**Searching crystals of four elements for a given maximum zone-centre phonon frequency without LO shift**

Here 10 crystals of four elements are searched for a maximum zone-centre phonon frequency without LO shift of 621 cm⁻¹, within 10 cm⁻¹. PET-MAD-S 1.6 runs in UPET 0.3.1 take them one after another. For each candidate, earlier calculations have already given the bulk modulus:

| candidate | structure | bulk modulus (GPa) |
|---|---|---|
| Al3GaSb3P | Cm | 56 |
| TiWPC | R3m | 210 |
| Mg2Zn3CdTe6 | P3m1 | 40 |
| Cu2HgSnTe4 | I-4 | 47 |
| ZrHf2Ti2N5 | R3m | 233 |
| AlGaCu2Te4 | I-4 | 52 |
| LiCuBrF | R3m | 34 |
| TaNb3As2N2 | Cm | 209 |
| Ta2PN2Cl | Pc | 151 |
| Hf3TiAl2C2 | P3m1 | 132 |

In earlier results on crystals of four elements, bulk moduli and maximum zone-centre phonon frequencies without LO shift mostly rise together: a higher bulk modulus, a higher maximum zone-centre phonon frequency without LO shift. That guides the choice.

1. Al3GaSb3P comes first, with a maximum zone-centre phonon frequency without LO shift of 396 cm⁻¹.
2. Below target, so Ta2PN2Cl is chosen for its higher bulk modulus of 151 GPa. It yields 708 cm⁻¹.
3. Linear estimate from the last two results: a bulk modulus near 125 GPa. Of the remaining candidates, Hf3TiAl2C2, at 132 GPa, comes nearest. Result: 621 cm⁻¹.

This is the crystal that was looked for.